I want the biaxial strain in the (0001) plane at which KNbSe2 (P6_3/mmc) has a volume per atom of 22.6 Å³, to within 0.1 Å³. To find it, I run PBE calculations in SIESTA 5.4.2. Runs are only possible at -3, -2, -1 and 0 %.

The first run, at 0 %, gives 23.4 Å³. With the value too high, I use the fact that stretching a crystal usually gives it more volume and pick −2 % next. This gives 22.7 Å³. The result lies within the tolerance, and I end the search.